**A screen of crystals that contain titanium for a chosen longitudinal speed of sound**

Among 10 crystals that contain titanium, we looked for one with a longitudinal speed of sound of 6.128 km/s, within 0.100 km/s. The longitudinal speed of sound was calculated with MACE-MPA-0 in MACE, candidate by candidate. The table shows the mean nearest-neighbour distance of the candidates, as found in earlier calculations.

<table>
<tr><th>candidate</th><th>structure</th><th>mean nearest-neighbour distance (Å)</th></tr>
<tr><td>Ti3Co3SiGe2</td><td>P-62m</td><td>2.446</td></tr>
<tr><td>TiPt7Si8</td><td>Pm</td><td>2.441</td></tr>
<tr><td>Ti2NiPdSi2</td><td>Pmc2_1</td><td>2.435</td></tr>
<tr><td>BaNaTiBiO6</td><td>F-43m</td><td>2.180</td></tr>
<tr><td>Ti2NiRh</td><td>P4/mmm</td><td>2.631</td></tr>
<tr><td>TiSiGe2O8</td><td>Pmmn</td><td>1.846</td></tr>
<tr><td>HfTi2Ta2N5</td><td>R3m</td><td>2.172</td></tr>
<tr><td>Sr2TiRuO6</td><td>P4/mbm</td><td>2.105</td></tr>
<tr><td>Ti5NbC2N2</td><td>C2</td><td>2.098</td></tr>
<tr><td>Ti3Co3SiGe2</td><td>P-6</td><td>2.423</td></tr>
</table>

The choice followed earlier results for crystals that contain titanium. In these, the longitudinal speed of sound was mostly lower where the mean nearest-neighbour distance was larger. TiPt7Si8 was calculated first. The longitudinal speed of sound was 4.863 km/s. The value fell short, so we moved to a smaller mean nearest-neighbour distance. BaNaTiBiO6, at 2.180 Å, gave 6.062 km/s. The crystal matched the target. We stopped here.